Among 11 crystals that contain arsenic, we look for one whose minimum direct gap equals 0.94 eV, within 0.06 eV, calculating one candidate after another with HSE06@PBE in GPAW 26.7.0. The crystal structures come from a prior relaxation with PBE. Below, each candidate appears with its known mean atomic mass.

```
candidate    structure  mean atomic mass (u)
Ga2InAs2P         Imm2                 72.51
KAs2HO6         P2_1/c                 28.59
In6AsP5           C222                 76.56
AlGa4AsN6         P3m1                 38.74
AlIn2As3         I-4m2                 80.23
In6AsP5             R3                 76.56
Al2Ga2InAs5         Cm                 68.28
Mg2AsBr           R-3m                 50.86
Hf2As2S          P-3m1                107.78
Mg3AsP            Cmme                 35.76
Y2Mg3As4         P-43m                 61.16
```

For crystals that contain arsenic, earlier results indicate that the mean atomic mass and the minimum direct gap mostly move in opposite directions. The search therefore picks candidates by their mean atomic mass. The search begins with Y2Mg3As4. Its minimum direct gap comes out at 2.38 eV. This is too high, so the next candidate has a higher mean atomic mass: AlIn2As3, at 80.23 u. It gives 0.77 eV. To bring the result up toward the target, we choose a lower mean atomic mass: In6AsP5 (C222) with 76.56 u, giving 0.86 eV. This is too low, so the next candidate has a lower mean atomic mass: Ga2InAs2P, at 72.51 u. It gives 0.91 eV. This meets the target of 0.94 eV, and the search stops after four runs.